**Target transverse strain of Al2BP3 (I-4m2) and the corresponding strain along [100] under uniaxial stress**

The question is at which strain along [100] under uniaxial stress the transverse strain of Al2BP3 (I-4m2) comes to -0.107 %, within 0.020 %. It was answered by calculations with PBEsol using Quantum ESPRESSO 7.5. Calculations can be performed only at the following settings: -1, -0.5, +0.5 and +1 %.

The search was begun at -0.5 %, where 0.102 % was obtained.

The result up to this point was too high. This, together with the fact that a crystal that is stretched in one direction usually shrinks across it, led to +0.5 % being calculated next, and -0.103 % was obtained. This lies within the tolerance, and the search was ended after two runs.